### Finding the right strain along [11-20] under uniaxial stress for the uniaxial stress of SiO2 (P6_3/mmc)

Our aim was to tune the strain along [11-20] under uniaxial stress until the uniaxial stress of SiO2 (P6_3/mmc) came within 0.10 GPa of 1.08 GPa. All runs were done in LAMMPS 22 Jul 2025 with Vashishta. Our choice was restricted to the settings we could actually run, which were -2.4, -1.2, +1.2 and +2.4 %.

The first run, at +2.4 %, gives 1.50 GPa. Our current value is too high. From physics we expect that more stretching needs more tensile stress. Following that, we chose +1.2 %, and it gave 0.78 GPa. Neither +1.2 % nor +2.4 % gets within the tolerance of the target, even though 1.08 GPa lies between their results and no setting lies between them. The best we have is +1.2 % at 0.78 GPa. Interpolating linearly gives an estimate of about +1.7 %.